Screening of crystals that contain calcium for effective hole mass

The search seeks, among 8 crystals that contain calcium, one with an effective hole mass of 0.84 mₑ to within 0.05 mₑ, calculating each candidate in turn with r2SCAN in the unnamed plane-wave code.

For each candidate, the minimum direct gap from earlier calculations is as follows.

| candidate | minimum direct gap (eV) |
|---|---|
| Ba2Na4SrCaBi4 (C2/m) | 0.63 |
| Ca2AlAgTe4 (I-42m) | 2.23 |
| Ca3GeS (Pnma) | 1.00 |
| Ca4BiSbO (I4mm) | 1.53 |
| Ca2ScBiO6 (R-3) | 3.04 |
| CaLa2S4 (I-42d) | 2.59 |
| Ca3MgC4N8 (R-3m) | 4.32 |
| Ca2ZnO3 (P-3m1) | 3.96 |

Earlier results for crystals that contain calcium show that those with a larger minimum direct gap mostly have a larger effective hole mass, which guides the choice of candidates.

1. Ca2AlAgTe4 is taken first and gives 2.18 mₑ.
2. To lower the result, Ba2Na4SrCaBi4, with a smaller minimum direct gap of 0.63 eV, is calculated next: 0.13 mₑ.
3. The last two results, joined by a straight line, point to a minimum direct gap near 1.18 eV. Among those left, Ca3GeS at 1.00 eV is closest, and it gives 0.86 mₑ.

The search ends here, as this crystal fulfils the requirement.